Biaxial strain in the (0001) plane as a route to a target density in Zn3CdO4 (P3m1)

At which biaxial strain in the (0001) plane does the density of Zn3CdO4 (P3m1) reach 6.10 g/cm³, within 0.01 g/cm³? Calculations with PBEsol in Quantum ESPRESSO 7.5 answer this. Runs could be performed at -1.5, -0.75, 0, +0.75 and +1.5 % and at no other settings.

The search begins at 0 %, which gives 6.05 g/cm³.

The value so far was too low. Since stretching a crystal usually lowers its density, the next run moved to -0.75 %, which gave 6.10 g/cm³.

That result is within the tolerance, and no further runs were needed.